**Maximum instantaneous d-shell moment among crystals of space group Fmm2**

Calculations with PBEsol+DMFT in w2dynamics are made, one candidate after another, to find which of 13 crystals of space group Fmm2 reaches a maximum instantaneous d-shell moment of 1.48 μB within 0.04 μB. These calculations start from structures that had been relaxed with r2SCAN. DMFT describes the paramagnet at 600 K.

For each of the candidates, the maximum lasting d-shell moment is already known from previous calculations and is shown below.

```
candidate     max. lasting moment of a d shell (μB)
Ta3NbSi2                                       0.08
NbAl5AgW2                                      0.14
TiZnCu2Se2S2                                   0.04
Zr3MoSi2                                       0.13
Fe2SnPb3                                       2.27
Ru                                             0.10
Ta3MoSi2                                       0.14
ZrTa2NbSi2                                     0.10
TiTa3Si2                                       0.08
Co2Sn3Pb                                       0.22
V3MoSi2                                        0.30
Ti3MoSi2                                       0.13
Fe3Ni4Ir2                                      2.19
```

The choice follows a trend seen in earlier results for crystals of space group Fmm2, in which a larger maximum lasting d-shell moment mostly goes with a larger maximum instantaneous d-shell moment.

For Ta3NbSi2, the first candidate, the calculation yields 1.72 μB. This is too high, so a crystal with a smaller maximum lasting d-shell moment is taken next: TiZnCu2Se2S2, whose maximum lasting d-shell moment is 0.04 μB. It gives 1.48 μB. Since this result is within the tolerance, the crystal in question is the one looked for.